The question here is at which biaxial strain in the (0001) plane the density of Zn5CoO6 (P3m1) comes to 5.665 g/cm³, to within 0.004 g/cm³. Calculations with rigid-ion Morse in LAMMPS 22 Jul 2025 are used to find it. For this question, results are available only for -1, 0, +1 and +2 %.

We start with 0 % and obtain 5.707 g/cm³. We know that stretching a crystal usually lowers its density. With the current value too high, this points to +1 % as the next setting, and the run there gives 5.677 g/cm³. The direction was right, but the target is not yet reached. Going on to +2 %, we obtain 5.664 g/cm³. This is within the tolerance, so the search ends here. An interpolation between the runs places 5.665 g/cm³ exactly at about +1.92 %.